Searching crystals of four elements for a given elastic constant C12

The task is to find, among 12 crystals of four elements, a crystal with an elastic constant C12 of 158 GPa within 6 GPa. We use PBEsol in the unnamed code and treat the candidates one by one. Earlier calculations give the volume per atom of each candidate, as the following table lists.

| candidate | volume per atom (Å³) |
|---|---|
| Mg2BeCd2Te5 (R3m) | 31.4 |
| Ca2ScBiO6 (R-3) | 13.1 |
| ZnHgTeSe (P3m1) | 28.2 |
| SrCaHf2O6 (Fm-3m) | 13.7 |
| YScInN3 (P3m1) | 12.6 |
| TiMo2SiC4 (P3m1) | 12.1 |
| Ga4B2Sb3As3 (P3m1) | 22.4 |
| HfTiGe2O8 (I-4) | 9.8 |
| SiGe4SnN8 (R3m) | 10.2 |
| Hf2SiGeS2 (P-4m2) | 16.5 |
| TiTaSi2C4 (P3m1) | 11.9 |
| HfTi2CN2 (I4mm) | 10.3 |

The choice of the next candidate follows a trend seen in earlier results for crystals of four elements: a larger volume per atom mostly comes with a lower elastic constant C12.

For TiTaSi2C4, our first candidate, the calculation yields 119 GPa.

We are below the target and move to SiGe4SnN8, whose volume per atom of 10.2 Å³ is smaller. This gives 129 GPa.

Since the result falls short of the target, the next candidate has a smaller volume per atom. We take HfTiGe2O8 (9.8 Å³) and find 178 GPa.

After three runs, the search ends without a match. The results so far, together with the rule that guides the search, place the wanted crystal at a volume per atom between 9.8 Å³ and 10.2 Å³, but none of the untried candidates falls in that range. The closest result belongs to HfTiGe2O8, at 178 GPa.